Among 10 crystals of the CsCl type, which one has a net spin moment per atom equal to 1.232 μB, to within 0.060 μB? We answer this by calculating the net spin moment per atom of candidates in turn, using SCAN in GPAW. The crystal structures had been relaxed beforehand with PBEsol.

Earlier calculations have provided the density of states near the Fermi level for every candidate. These are collected in the following table.

```
candidate  DOS within 0.2 eV of the Fermi level (states/eV per atom)
CoPd                                                           0.727
FePt                                                           1.050
NbCo                                                           0.376
FePd                                                           1.020
CoSi                                                           0.285
FeNi                                                           1.208
MnAu                                                           0.403
CoPt                                                           0.709
InCo                                                           0.566
CoAg                                                           0.689
```

Earlier results for crystals of the CsCl type show that those with a higher density of states near the Fermi level mostly have a larger net spin moment per atom. We use this to guide the choice.

We begin with CoAg, and its net spin moment per atom is found to be 1.009 μB.

The target has not been reached, and so the next choice is CoPd, with a higher density of states near the Fermi level (0.727 states/eV per atom). This gives 1.197 μB.

This is the crystal we were looking for, so the search ends here.